Our target is a density of 2.161 g/cm³ for NaMg14Nb (P-6m2), with a tolerance of 0.005 g/cm³. The quantity to vary is the biaxial strain in the (11-20) plane. Calculations are done with PBEsol in VASP 6.6.1. Only the settings -1.5, 0, +1.5 and +3 % are available for the calculations.

At 0 %, the calculation gives 2.142 g/cm³. The value so far is too low. We know that stretching a crystal usually lowers its density. This tells us which side to search. The next setting is −1.5 %, and it gives 2.162 g/cm³.

The result agrees with the target 2.161 g/cm³ within the tolerance. We stop after two runs. Interpolation between the calculated points gives about −1.43 % for exactly 2.161 g/cm³.